My aim was to find the biaxial strain in the (0001) plane for which the Poisson's ratio of GaInN2 (P3m1) comes to 0.310 with an accuracy of 0.002. I did this with PBEsol in Quantum ESPRESSO. Only -1.2, 0, +1.2 and +2.4 % could be used as settings in my runs.

I started at 0 % and got 0.301. Since the result was too low and a single run did not show the direction, I ran a second calculation at +2.4 %, which gave 0.280. Using the last two runs for a linear estimate, I expected the target at roughly -1.0 %. At -1.2 %, the closest setting I had, the result was 0.311. The result is within the tolerance, which ended the search after three runs.